Biaxial strain in the (0001) plane required for a given mean nearest-neighbour distance of HfSiC2 (P3m1)

The aim is to find the biaxial strain in the (0001) plane at which HfSiC2 (P3m1) has a mean nearest-neighbour distance of 1.946 Å, within 0.001 Å. The mean nearest-neighbour distance is calculated with PBEsol in GPAW. The available settings are restricted to -1.6, -0.8, 0, +0.8 and +1.6 %.

A first calculation at −1.6 % gives 1.943 Å. With the result too low, the search turns to the side indicated by physics: stretching a crystal usually moves its atoms apart. Accordingly, 0 % is run next and returns 1.948 Å. By a linear estimate through the last two points, the target lies at about −0.64 %. The next run uses −0.8 % and yields 1.945 Å. With this result inside the tolerance of the target, the search is complete.